# Setting the minimum direct gap of ZnCd2S3 (Imm2) by adjusting the pressure

This search targets a minimum direct gap of 1.45 eV (within 0.01 eV) for ZnCd2S3 (Imm2) by varying the pressure. All runs use PBE in VASP. Only the settings 0, 1.5, 3 and 6 GPa could be computed, so the answer has to be chosen from among them.

A first calculation at 0 GPa results in 1.23 eV.

My first result, obtained at one limit of the settings, was below the target. With only one direction left to explore, I ran 3 GPa next and obtained 1.35 eV.

Following a straight line through the last two runs, the target should lie near 5.5 GPa. The nearest available setting, 6 GPa, gives 1.45 eV.

This matches the target of 1.45 eV within the tolerance, so I stopped the search after three runs.